Among 9 crystals that contain magnesium, we look for one with a band gap of 5.6 eV, to within 0.1 eV. Candidates are calculated one after another with r2SCAN in VASP 6.6.1. The geometries are those obtained by relaxing each crystal with PBEsol.

The mean atomic mass of each candidate is already known and is listed below.

```json
[
  {"candidate": "MgHgTe2", "structure": "P3m1", "mean atomic mass (u)": 120},
  {"candidate": "MgZn5Te6", "structure": "R3", "mean atomic mass (u)": 93},
  {"candidate": "MgZn3O4", "structure": "Imm2", "mean atomic mass (u)": 36},
  {"candidate": "Mg3ScGaO6", "structure": "R3m", "mean atomic mass (u)": 26},
  {"candidate": "MgCo6Si6", "structure": "P6/mmm", "mean atomic mass (u)": 42},
  {"candidate": "MgO", "structure": "rock salt", "mean atomic mass (u)": 20},
  {"candidate": "MgCd4Se5", "structure": "I-4m2", "mean atomic mass (u)": 87},
  {"candidate": "Mg4GeSnSe4O4", "structure": "Cm", "mean atomic mass (u)": 48},
  {"candidate": "MgTiIn2N4", "structure": "P-6m2", "mean atomic mass (u)": 45}
]
```

Guide for the search: in earlier results for crystals that contain magnesium, a higher mean atomic mass mostly came with a smaller band gap. The calculation for Mg4GeSnSe4O4, the first candidate, gives 0.9 eV. The value falls short of the target. A crystal with a lower mean atomic mass is next, MgO with 20 u, and it gives 5.6 eV. Its value matches the target of 5.6 eV within the tolerance, so this is the crystal we were looking for.